The question is at which shear strain between [001] and [100] the band gap of Al3AsP2 (Pmm2) reaches 1.188 eV, within 0.006 eV. Calculations with PBE in VASP answer it. No settings other than 0, +1.2, +2.4 and +3.6 % were accessible to the calculations.

The search starts at +2.4 %, which gives 1.244 eV. The value is too high, but one run cannot show the direction. A second run at +3.6 % gives 1.186 eV. This lies within the tolerance, and the search ends after two runs.